### Selection of a crystal with a given band gap from crystals that contain magnesium

Objective: identify which of 14 crystals that contain magnesium has a band gap of 1.49 eV, within 0.09 eV. The band gap is calculated for one candidate at a time with MS2 in GPAW. For each candidate, the mean nearest-neighbour distance from earlier calculations is as follows.

```
candidate        structure  mean nearest-neighbour distance (Å)
LiMg2Ge              F-43m                               2.8958
MgCu2Ge            Heusler                               2.6255
MgZnSe2             P4/mmm                               2.6868
CaMgAsCl              Pmm2                               2.6409
Mg2Ge2SbAs2P            C2                               2.4482
MgIn2S4             spinel                               2.5099
Mg2Pb         antifluorite                               2.9598
LiMgAs        half-Heusler                               2.6664
MgAu             CsCl type                               2.8239
Mg2Sn         antifluorite                               2.9278
MgBeSe2               P3m1                               2.3175
MgZnSeS               P3m1                               2.4297
Mg2Si         antifluorite                               2.7364
MgCdTe2              P-3m1                               2.9787
```

The choice is guided by earlier results for crystals that contain magnesium: in these, the band gap is mostly smaller where the mean nearest-neighbour distance is larger. Starting with Mg2Pb, the calculation yields a band gap of 0.00 eV. The value is too low. LiMgAs, with its smaller mean nearest-neighbour distance of 2.6664 Å, is calculated next and yields 1.65 eV. Joining the last two results by a straight line gives a mean nearest-neighbour distance of about 2.6949 Å for the target. The closest candidate left is MgZnSe2, at 2.6868 Å, which yields 0.00 eV. Outcome: no match. Expected range of mean nearest-neighbour distance, derived from the results so far and the search rule: 2.6664 Å to 2.6868 Å. Untried candidates within this range: none. Closest computed value: 1.65 eV, for LiMgAs. Runs performed: three runs.